For AlAgO2 (P6_3/mmc), the share of Ag replaced by Au is sought at which the density comes to 6.198 g/cm³, within 0.200 g/cm³. Each run is a calculation with r2SCAN in VASP. The set of settings at which calculations were possible is limited to 0, 25, 50, 75 and 100 %.

Calculated at 50 %, the value is 7.931 g/cm³. Being too high, the first value calls for a second run, since the appropriate direction cannot be inferred from one result. At 25 %, the value is 7.117 g/cm³. The value approached the target without reaching it, so the setting is taken further, to 0 %, where the result is 6.299 g/cm³. Since this agrees with the target of 6.198 g/cm³ to within the tolerance, the search concludes after three runs.